**Screening crystals that contain arsenic by estimated Vickers hardness**

We have 12 crystals that contain arsenic and want one whose estimated Vickers hardness is 1.81 GPa, give or take 0.10 GPa. We calculate the estimated Vickers hardness for one candidate after another with SevenNet-0 in SevenNet. The table below collects the formation energy of each candidate, as earlier calculations give it.

\begin{tabular}{lr}
\hline
candidate & formation energy (eV/atom) \\
\hline
Al2SbAs (P-4m2) & -0.32 \\
In4Sb2AsP (Pm) & -0.14 \\
Al3BAs2P2 (Pm) & -0.33 \\
Al2Ga5SbAs6 (R3m) & -0.34 \\
Ga4SbAsP2 (P-42m) & -0.31 \\
In6SbAs2P3 (P31m) & -0.18 \\
Ga2SbAs (P-4m2) & -0.22 \\
Al4As3P (Amm2) & -0.53 \\
Ga5As4P (Imm2) & -0.36 \\
GaIn4AsP4 (R3m) & -0.24 \\
Al4As3P (Cm) & -0.53 \\
Al5AsP2N2 (R3m) & -0.60 \\
\hline
\end{tabular}

We lean on a trend from earlier results. In crystals that contain arsenic, the ones with a higher formation energy mostly show a lower estimated Vickers hardness, and that tells us where to look.

We start with Al4As3P (Amm2), and its estimated Vickers hardness comes out at 5.55 GPa.

That lands too high. We choose In4Sb2AsP, which has a higher formation energy of −0.14 eV/atom, and get 1.79 GPa.

This crystal meets 1.81 GPa, and we need to look no further.